## Choosing among crystals that contain zirconium by their band gaps

Which of 12 crystals that contain zirconium has a band gap of 2.195 eV, within 0.100 eV? The band gap is calculated with LDA in VASP 6.6.1, one candidate at a time.

Each candidate's mean atomic mass is already available, as the table shows.

\begin{tabular}{lrr}
\hline
candidate & structure & mean atomic mass (u) \\
\hline
ZrSiGe2O8 & Immm & 32.7 \\
ZrHfAs3Se & P4mm & 95.6 \\
ZrHfO4 & P-4m2 & 55.6 \\
Zr2Hf2TiN5 & I4mm & 65.7 \\
Zr3SiO8 & Pmm2 & 35.8 \\
ZrTiTa2Si4 & Pmm2 & 76.7 \\
Sr2ZrTiO6 & I4/m & 41.0 \\
Ca2ZrPbO6 & P4/mmm & 47.5 \\
ZrTi2Pb3O9 & Pmm2 & 63.5 \\
ZrHfPb2O6 & P4/mmm & 78.0 \\
Zr3N4 & Fd-3m & 47.1 \\
ZrSnO4 & Cmmm & 45.7 \\
\hline
\end{tabular}

In crystals that contain zirconium, as earlier results show, the band gap is mostly smaller where the mean atomic mass is higher. This points to which candidate to take.

The search starts with Zr3N4, which gives 0.437 eV.

Too low. A lower mean atomic mass should help, so the next candidate is ZrSiGe2O8, with a mean atomic mass of 32.7 u. It gives 2.566 eV.

A linear estimate based on the last two results points to a mean atomic mass of about 35.2 u. We take Zr3SiO8, whose mean atomic mass of 35.8 u is closest among those left, and get 2.899 eV.

Contrary to expectation, the result for Zr3SiO8 lies further from the target. The mean atomic mass is only a rough guide, and we continue. Since the value is too high, we choose ZrSnO4, whose mean atomic mass is higher, at 45.7 u. Its result is 2.225 eV.

This crystal meets the target of 2.195 eV within the tolerance, so it is the one we wanted.